My aim in this section is to find the pressure at which SrZrFe2O6 (P4/mmm) attains a density of 6.56 g/cm³, to within 0.02 g/cm³. The calculations were done with PBEsol, using VASP 6.6.1. Calculations are available only at the following settings: 0, 4, 8, 12 and 16 GPa.

A first calculation at 16 GPa yields 6.74 g/cm³. The value so far is too high. Since pressure raises the density, I move to 12 GPa, which gives 6.65 g/cm³. A straight line through the last two runs reaches the target at about 8.0 GPa. The nearest available setting is 8 GPa, and there I obtain 6.55 g/cm³. With this result inside the tolerance, no further runs are needed. The search took three runs.

For reference, I collect every run from this section in the following table, in the order in which they were carried out.

```
pressure (GPa)	density (g/cm³)
16	6.74
12	6.65
8	6.55
```